The question is which of 13 crystals that contain carbon has a bulk modulus of 200.24 GPa, within 4.00 GPa. To answer it, the bulk modulus is calculated with LDA in CP2K, one candidate after the other.

For each candidate, the volume per atom is already available from earlier calculations.

\begin{tabular}{lrr}
\hline
candidate & structure & volume per atom (Å³) \\
\hline
Si6SnC & Pm & 18.265 \\
Si3SnC2 & P321 & 14.112 \\
Zr4CN3 & Pm-3m & 11.776 \\
Si5C3 & P-43m & 12.146 \\
Si2Ge2SnC & Imm2 & 18.346 \\
TiSiC2 & P-4m2 & 11.320 \\
Ti3CdC & Pm-3m & 14.361 \\
Si3SnC4 & P-43m & 11.220 \\
RbC8 & P6/mmm & 12.999 \\
SiGePbC & P3m1 & 18.632 \\
Si3GeC2 & I-4m2 & 12.762 \\
GeSn5C6 & P31m & 14.534 \\
Si2GeC & P-4m2 & 14.527 \\
\hline
\end{tabular}

Earlier results indicate that, for crystals that contain carbon, the bulk modulus is mostly lower where the volume per atom is larger. The choice of candidates follows this pattern. We start with SiGePbC, which gives 91.75 GPa. The value falls short of the target, so the next choice is Si3GeC2, whose volume per atom is smaller at 12.762 Å³. Its result is 158.24 GPa. Since the value is too low, we turn to Si3SnC4, with a smaller volume per atom of 11.220 Å³. The result is 205.13 GPa. A linear estimate from the last two results places the target near a volume per atom of 11.381 Å³. The closest remaining candidate is TiSiC2 (11.320 Å³), which yields 201.14 GPa. This crystal is the one that was looked for, and the search ends here.